# Finding the biaxial strain in its plane that sets the film height of GaIn3S4 (single layer)

At what biaxial strain in its plane does the film height of GaIn3S4 (single layer) reach 5.112 Å, to within 0.004 Å? We answer this with calculations using PBEsol in VASP. Only the settings -1, -0.5, 0, +0.5 and +1 % can be computed. Intermediate values are not available.

The opening run is made at −0.5 %, and it returns 5.172 Å. Too high so far. To learn which way the value moves, we add a run at +0.5 %, which yields 5.131 Å. The straight line through the last pair of points crosses the target at about +0.96 %, so the next run is at +1 %, the nearest setting. It yields 5.110 Å. The target is reached at +1 %, where the value is 5.110 Å, after three runs.